Crystals that contain sulfur with a prescribed minimum direct gap

The search covers 11 crystals that contain sulfur, with a minimum direct gap of 1.08 eV, within 0.04 eV, as the aim. One candidate at a time is calculated with PBE+D3 in Quantum ESPRESSO 7.5. The table below lists the volume per atom of every candidate, taken from earlier calculations.

| candidate | volume per atom (Å³) |
|---|---|
| Zn5CdS6 (P3m1) | 20.333 |
| MgS (rock salt) | 17.513 |
| GeS2 (P4_2/nmc) | 22.852 |
| Zn3CdS4 (P-43m) | 20.768 |
| CdS (rock salt) | 20.204 |
| Zn4SeS3 (P-43m) | 20.222 |
| ZnS (wurtzite) | 19.450 |
| SnS2 (CdI2 type) | 23.307 |
| CdS (zinc blende) | 25.071 |
| MgZnCdS3 (P3m1) | 22.351 |
| CdS (wurtzite) | 25.058 |

In crystals that contain sulfur, as earlier results show, the minimum direct gap mostly falls as the volume per atom rises, being smaller where the volume per atom is larger, and the choice follows this. First, Zn5CdS6 is calculated, giving 1.66 eV. Since the result is too high, MgZnCdS3 is taken next, with its larger volume per atom of 22.351 Å³. It gives 1.76 eV. The rule of thumb fails for MgZnCdS3, whose result moved away from the target, so more than the volume per atom is at work. The search goes on. Since the result lies above the target, the next candidate should have a larger volume per atom. The choice is CdS (wurtzite) (25.058 Å³), giving 1.17 eV. Since the result lies above the target, the next candidate should have a larger volume per atom. The choice is CdS (zinc blende) (25.071 Å³), giving 1.09 eV. With this value inside the tolerance, the search is complete after four runs.